## Finding a crystal with a wanted mean nearest-neighbour distance among crystals of space group Pnma

A mean nearest-neighbour distance of 2.35 Å, within 0.03 Å, is wanted from one of 17 crystals of space group Pnma. Calculations with PBE in CP2K test the candidates one after another. We already have the mean atomic mass for all candidates. The table lists it.

\begin{tabular}{lr}
\hline
candidate & mean atomic mass (u) \\
\hline
PdWSi & 106.1 \\
WSbO5 & 55.1 \\
YAlO3 & 32.8 \\
Ba2ZnS3 & 72.7 \\
PdSi & 67.3 \\
NaLiO & 15.3 \\
VCoSi & 46.0 \\
Li2HClO & 13.3 \\
PtSi & 111.6 \\
LiTaO3 & 47.2 \\
ZnSiO3 & 28.3 \\
CaH2 & 14.0 \\
CsSrBr3 & 92.0 \\
TiAl & 37.4 \\
HfTaSi & 129.2 \\
BiF3 & 66.5 \\
CoWP & 91.2 \\
\hline
\end{tabular}

For crystals of space group Pnma, earlier results show that a higher mean atomic mass mostly goes with a larger mean nearest-neighbour distance. This guides the choice. Starting with ZnSiO3, we obtain 1.86 Å. The value is too low. Next comes PdSi, whose mean atomic mass is higher, at 67.3 u. It gives 2.46 Å. With a straight line through the last two results, we expect the target near a mean atomic mass of 60.2 u. We take WSbO5 (55.1 u) and get 1.91 Å. The last two results, joined by a straight line, point to a mean atomic mass of about 64.9 u. Nearest among the remaining crystals is BiF3, with 66.5 u. Its result is 2.36 Å. BiF3 meets the target with 2.36 Å, after four runs.